We look for a bulk modulus of 137.90 GPa, within 5.00 GPa, among 14 crystals that contain sodium. Each candidate is calculated in turn with PET-OMat-S in UPET. For each candidate, the mean nearest-neighbour distance is already available from earlier work. The table lists them.

| candidate | structure | mean nearest-neighbour distance (Å) |
|---|---|---|
| Na3In | Fm-3m | 3.40 |
| K2NaAlAs2 | Ibam | 2.89 |
| Na2Al2SiAs | P4mm | 2.76 |
| NaAg2PS4 | I-42m | 2.29 |
| NaNiO2 | C2/m | 2.03 |
| Na4NiPdAs4 | C2/m | 2.68 |
| Cs2NaBiF6 | Fm-3m | 2.50 |
| K2Na2PCl | Pmn2_1 | 3.01 |
| Na2WSnO6 | R-3 | 2.04 |
| NaInS2 | R-3m | 2.73 |
| NaI | zinc blende | 3.10 |
| Na2HfWO6 | C2 | 2.05 |
| Na4MnNiCl8 | P2/m | 2.57 |
| NaLiCo2O4 | C2/m | 2.00 |

For crystals that contain sodium, earlier results suggest that mean nearest-neighbour distance and bulk modulus move in opposite directions: a larger mean nearest-neighbour distance usually means a lower bulk modulus. This is how the candidates are chosen.

First calculated: Na3In, giving 13.27 GPa. That is below the target, so the next candidate has a smaller mean nearest-neighbour distance: Na2WSnO6, at 2.04 Å. It gives 136.68 GPa. So this crystal meets the target 137.90 GPa, and no further candidates need to be checked.